Looking through crystals that contain hafnium for a set value of minimum direct gap

This search goes through 11 crystals that contain hafnium one at a time, calculating the minimum direct gap with vdW-DF-cx in SIESTA 5.4.2, until one reaches 5.3 eV within 0.1 eV.

The table below gives the mean nearest-neighbour distance of every candidate, taken from earlier calculations.

| candidate | mean nearest-neighbour distance (Å) |
|---|---|
| HfNiSn (half-Heusler) | 2.63 |
| HfSi2O6 (C222) | 1.67 |
| ZrHfO4 (P2_1/m) | 2.07 |
| HfTi2Pb3O9 (P-3m1) | 2.13 |
| LiHfAlPd (F-43m) | 2.73 |
| ZrHfPb2O6 (I4mm) | 2.15 |
| ZrHf2S6 (R-3) | 2.54 |
| HfSe2 (R-3m) | 2.67 |
| Zr2HfO6 (I4/mmm) | 2.20 |
| Hf3N4 (Fd-3m) | 2.11 |
| ZrHfO4 (P-4m2) | 2.08 |

Among crystals that contain hafnium, a larger mean nearest-neighbour distance has mostly gone with a smaller minimum direct gap in earlier results. The search uses this as a guide. First up is ZrHfO4 (P2_1/m), which gives 4.2 eV. That is too low, so a crystal with a smaller mean nearest-neighbour distance is next: HfSi2O6, whose mean nearest-neighbour distance is 1.67 Å. It gives 5.3 eV. This is the crystal we were looking for, so the search stops here.